The task is to find the strain along [111] under uniaxial stress at which AlB3N4 (P-43m) has a density of 3.385 g/cm³, within 0.007 g/cm³. The calculations use PBEsol+D3(BJ) in GPAW 26.7.0. Results can be obtained at 0, +1.5, +3 and +4.5 % only.

At +3 %, the first calculation gives 3.405 g/cm³.

So far the value is too high. It is known that stretching a crystal usually lowers its density. This points to +4.5 % as the next setting. The result is 3.369 g/cm³. Neither +3 % nor +4.5 % gives a result within the tolerance. They are neighbours, and 3.385 g/cm³ lies between their results. The nearest is +4.5 %, with 3.369 g/cm³. A straight line between the two reaches the target at about +3.8 %.